Calculations with rev-vdW-DF2 in VASP are used to track down the biaxial strain in the (0001) plane at which the mean nearest-neighbour distance of MoSeS (R3m) comes to 2.4617 Å, allowing a margin of 0.0010 Å. Runs are available at -1.5, -0.75, 0, +0.75 and +1.5 % and at no other settings.

To begin with, a run at 0 % gives 2.4557 Å.

So far the result is too low. Physics offers a guide here: stretching a crystal usually moves its atoms apart. Following that hint, the next run uses +0.75 % and yields 2.4611 Å. This result is close enough to the target of 2.4617 Å, and the search stops.